Finding the biaxial strain in the (0001) plane at which Zn3Cd2Se2S3 (R3m) reaches a target strain normal to the plane

Target: a strain normal to the plane of -0.5 % for Zn3Cd2Se2S3 (R3m), within 0.1 %. Setting to vary: biaxial strain in the (0001) plane. Each value is calculated with Stillinger-Weber in LAMMPS 22 Jul 2025. The setting is limited to a fixed set. It can take -1.6, -0.8, +0.8 and +1.6 %, and nothing in between.

At -0.8 %, the first run gives 0.5 %.

The value so far is too high. Since a crystal that is stretched in a plane usually gets thinner across it, the next setting is +0.8 %. It gives -0.5 %.

Close enough. The search stops after two runs.